We searched 12 crystals of four elements for a density of states near the Fermi level of 0.20 states/eV per atom (tolerance 0.02 states/eV per atom), calculating one candidate after another with SCAN in GPAW. Relaxation of the structures had been done with rev-vdW-DF2 ahead of these runs.

For all candidates the mean atomic mass is already available:

```
candidate   structure  mean atomic mass (u)
FeBPN           P-6m2                 27.91
ZrWSnSe6         P3m1                 96.40
GaBSbN           Pmm2                 54.08
AuGe2SbTe5       P3m1                122.44
ReWTeS3          P3m1                 98.97
TaFeTe2S2       P-6m2                 92.69
TaMoTe2S2        P3m1                 99.37
MgCuSn2H6        Amm2                 33.13
AuPb2SbTe5       P3m1                152.35
AuSn2SbTe5       P3m1                132.68
HfMoTe2S2        P3m1                 98.96
RuBPN           P-6m2                 39.22
```

Earlier results for crystals of four elements suggest that the density of states near the Fermi level is mostly higher where the mean atomic mass is higher, and the search uses this as a guide. Starting with MgCuSn2H6, we obtain 0.13 states/eV per atom. Too low. A higher mean atomic mass should help, so GaBSbN (54.08 u) comes next, giving 0.19 states/eV per atom. So this is the one, and the search is complete after two runs.